At which pressure does the lattice parameter c of AgI (wurtzite) come to 7.520 Å, to within 0.009 Å? This is answered here by r2SCAN calculations using VASP. Calculations are available only at the settings 0, 1, 2 and 4 GPa.

Starting at 0 GPa, the calculation yields 7.592 Å. Because pressure usually shortens the lattice parameters, a value that is too high indicates on which side the search should continue. Accordingly, 1 GPa is tried next, and 7.524 Å is obtained. Agreement with the target within the tolerance is reached, and the search is closed, two runs having been made.